There are 10 crystals of the CsCl type that contain silver to choose from. We look for one with a maximum zone-centre phonon frequency without LO shift of 194.3 cm⁻¹, within 4.0 cm⁻¹, calculating one candidate at a time with PET-OMat-S in UPET 0.3.1.

The table below lists the mean atomic masses of the candidates, which are already known.

```
candidate,mean atomic mass (u)
MgAg,66.09
CdAg,110.14
ZnAg,86.62
AgRe,147.04
AgMo,101.91
LaAg,123.39
YAg,98.39
AgPb,157.53
ScAg,76.41
GdAg,132.56
```

Among crystals of the CsCl type that contain silver, a higher mean atomic mass has in earlier results mostly gone together with a lower maximum zone-centre phonon frequency without LO shift. The search draws on this tendency.

A first calculation for AgPb gives a maximum zone-centre phonon frequency without LO shift of 70.7 cm⁻¹. Too low a result points to a crystal with a lower mean atomic mass. The choice is MgAg, with 66.09 u. It yields 194.3 cm⁻¹. This meets the target of 194.3 cm⁻¹ within the tolerance. The crystal sought has been found after two runs.